This record addresses the following question: at which share of O replaced by S does the density of NbBO4 (I4_1/amd) reach 4.842 g/cm³, within 0.070 g/cm³? The answer is determined by calculations with PBEsol in CP2K. The search is restricted to the computed settings, namely 0, 12.5, 87.5 and 100 %.

A first calculation at 0 % gives 5.197 g/cm³.

A value that is too high at the outermost setting leaves only one direction open. This was the outcome of the first run, and the search continued with 12.5 %, which gave 4.815 g/cm³.

This is within the tolerance, and the search ends here.